Goal: find the biaxial strain in the (001) plane at which the volume per atom of LuMgIn3Tl3 (P-4m2) reaches 24.33 Å³, within 0.01 Å³. We run PBEsol calculations in GPAW 26.7.0. The setup allows runs at -0.5, 0, +0.5 and +1 % and at no other settings.

At +0.5 % the calculation returns 24.44 Å³.

The value so far is too high. Since stretching a crystal usually gives it more volume, the next run moves to -0.5 %, which gives 24.32 Å³.

That lies close enough to 24.33 Å³, and the search ends after two runs.

Between the runs, interpolation places exactly 24.33 Å³ at roughly -0.417 %.